Which of 12 single layers that contain oxygen has a minimum direct gap of 1.435 eV, within 0.100 eV? The minimum direct gap is calculated for one candidate at a time with LAK in VASP 6.6.1. The table below lists the mean nearest-neighbour distance for each candidate, taken from earlier calculations.

| candidate | mean nearest-neighbour distance (Å) |
|---|---|
| HfO2 | 2.100 |
| W3MoO8 | 2.042 |
| MgSn3O4 | 2.098 |
| LiBrO4 | 1.695 |
| ScAlO3 | 1.920 |
| SrBiO2F | 2.279 |
| AlGaO3 | 1.829 |
| MoO3 | 1.760 |
| AlInO3 | 1.979 |
| LiIO4 | 1.815 |
| CdSn3O4 | 2.185 |
| PbO | 2.353 |

The choice is guided by earlier results for single layers that contain oxygen, in which a larger mean nearest-neighbour distance is mostly accompanied by a smaller minimum direct gap.

Starting with LiIO4, one obtains 3.774 eV.

With the result above the target, CdSn3O4 follows, having a mean nearest-neighbour distance of 2.185 Å, which is larger. Its result is 1.412 eV.

That result is within the tolerance, and this crystal is therefore the one sought.